Goal: find which of 11 crystals of space group Pmm2 that contain sulfur has a maximum zone-centre phonon frequency without LO shift of 265.85 cm⁻¹, within 10.00 cm⁻¹. We calculate the maximum zone-centre phonon frequency without LO shift one candidate at a time with PBEsol in Quantum ESPRESSO.

The mean nearest-neighbour distances of the candidates come from earlier calculations and are listed below.

```
candidate  mean nearest-neighbour distance (Å)
Zn4TeSe2S                                2.404
Mg3ZnSeS3                                2.408
BaTiSO2                                  2.165
ZnHgSeS                                  2.422
CdHgSeS                                  2.566
Pb2SeS                                   2.948
BeCdSeS                                  2.273
HgPbSeS                                  2.658
Zn4TeSeS2                                2.401
YCuSO                                    2.157
ZnCdSeS                                  2.418
```

Within crystals of space group Pmm2 that contain sulfur, earlier results show that a larger mean nearest-neighbour distance mostly means a lower maximum zone-centre phonon frequency without LO shift. The search relies on this rule for these crystals only. We start with Zn4TeSeS2 and get 302.53 cm⁻¹. We need a lower value and turn to ZnHgSeS, with a larger mean nearest-neighbour distance of 2.422 Å. It returns 270.34 cm⁻¹. That matches 265.85 cm⁻¹, and the search ends with this crystal after two runs.